**Reaching a wanted volume per atom in Al2In4SbAs5 (Cm): a scan of the biaxial strain in the (100) plane**

Calculations with PET-OMAD-S in UPET 0.3.1 are used to find the biaxial strain in the (100) plane at which Al2In4SbAs5 (Cm) has a volume per atom of 26.65 Å³, to within 0.07 Å³. At settings other than -2, -1, 0, +1 and +2 %, no runs could be done.

The search begins at 0 %, and the result there is 27.32 Å³. Up to this point the value was too high. It is known that stretching a crystal usually gives it more volume, so the search moved to -1 % and obtained 26.98 Å³. The last two runs give a linear estimate of about -2.0 %. The nearest setting to this is -2 %, where the result is 26.65 Å³. The difference from the target is within the tolerance, and the search was complete after three runs.

The runs described so far are summarised below in the order in which they were made.

| strain (%) | volume per atom (Å³) |
|---|---|
| 0 | 27.32 |
| -1 | 26.98 |
| -2 | 26.65 |